Question: at what share of Sb replaced by P is the mean nearest-neighbour distance of Al2SbAs (R3m) equal to 2.5202 Å, within 0.0060 Å? Method: PBEsol calculations with VASP. Only the settings 0, 33.3, 66.7 and 100 % are available for runs.

The search begins at 100 %, which gives 2.3927 Å. The first result, taken at an end of the range, was too low. That leaves settings on one side only, so we go on with 66.7 %, which yields 2.4236 Å. That step went the right way but not far enough, so we go on to 33.3 %. It gives 2.4578 Å. Right direction, but not far enough. The next run, at 0 %, gives 2.5181 Å. This meets the target within the tolerance, and the search ends.